Which biaxial strain in the (001) plane brings the volume per atom of ZrHfNb3CN4 (Imm2) to 11.17 Å³? We accept results within 0.02 Å³. Each run is done with VASP at the PBE level. Only the settings -3, -2, -1 and 0 % are available for runs.

We start at 0 %. The result is 11.38 Å³. The last result is too high. The relevant physics is that stretching a crystal usually gives it more volume. -2 % lies on the side this suggests. Its result is 11.17 Å³. That is within the tolerance of the target. The search ends here.